The aim is to find the pressure at which the c-axis lattice thermal conductivity at 300 K of ZnSiN2 (R-3m) equals 7.41 W/(m K) to within 0.20 W/(m K). Calculations were performed with PET-OMat-S+D3(BJ) in UPET. The computed settings are restricted to 0, 2, 4, 6 and 8 GPa.

At 6 GPa, the first calculation yields 9.66 W/(m K).

The result lies above the target. A second run at 8 GPa, needed to establish the direction, gives 10.41 W/(m K).

Drawing a straight line through the last two points places the target at about 0.0 GPa. The run at 0 GPa, the nearest available setting, gives 7.38 W/(m K).

This value lies within the tolerance of the target, and the search stops here.